The task is to pick, from 10 crystals that contain tellurium, a crystal whose band gap is 0.17 eV, give or take 0.04 eV. Each candidate is calculated in turn with HSE03, using the unnamed code. The crystal structures used here were relaxed beforehand with a different method, r2SCAN.

For each candidate, the mean atomic mass is already available. The table below lists it.

\begin{tabular}{lr}
\hline
candidate & mean atomic mass (u) \\
\hline
Sc5GeTe4 (I4/m) & 81 \\
Sn2Pb2Te3Se (Pmmm) & 139 \\
LiGaTe2 (P3m1) & 83 \\
LiInTe2 (P3m1) & 94 \\
Zn2Pb3Te4Se (C2/m) & 134 \\
HfTiTe4 (P-4m2) & 123 \\
Cd2Pb2Te3Se (Pmmm) & 138 \\
LiAlTe2 (P3m1) & 72 \\
Sr2MgTeO6 (P4/mmm) & 42 \\
TeO3 (R-3c) & 44 \\
\hline
\end{tabular}

Earlier calculations on crystals that contain tellurium show a trend that guides our choice: crystals of this kind with a higher mean atomic mass mostly have a smaller band gap. The first candidate is HfTiTe4. Its band gap comes out as 0.00 eV. Since the value is too low, a crystal with a lower mean atomic mass is chosen next. This is LiGaTe2, with 83 u, and it gives 0.19 eV. We can stop here: this crystal meets the target of 0.17 eV.